# Finding a target band gap among crystals of three elements

This part of the data set asks which of 12 crystals of three elements has a band gap of 3.45 eV, within 0.10 eV. The band gap is calculated for one candidate at a time with PBE0 in VASP 6.6.1. All crystal structures in this set come from an earlier relaxation with r2SCAN. The table below lists the mean atomic mass of each candidate, which was known before the search began.

```
candidate,mean atomic mass (u)
AlIn3Sb4 (P-43m),107.3
Yb2Ti2O7 (Fd-3m),50.3
MnCdSe2 (R3m),81.3
Al6Sb5As (Cm),70.5
Al4InSb5 (R3m),83.2
HfTi3O8 (Cm),37.5
Cu2PbS2 (I4/mmm),79.7
ScAsO4 (I4_1/amd),30.6
SrSnO3 (Pnma),50.9
La4PdO8 (Cmmm),60.8
MgCdO2 (Pm),42.2
Ca3SiO (Pm-3m),32.9
```

Within crystals of three elements, previous results show an opposite trend between the two properties: as the mean atomic mass increases, the band gap mostly decreases. The next candidate is chosen with this in mind. For the first candidate, HfTi3O8, the calculation gives 4.46 eV. The last result is too high, so a crystal with a higher mean atomic mass is next: SrSnO3, whose mean atomic mass is 50.9 u. It gives 4.23 eV. That is above the target. The next candidate therefore has a higher mean atomic mass: La4PdO8, at 60.8 u, which gives 3.50 eV. This crystal fits the search, and no further candidates are needed.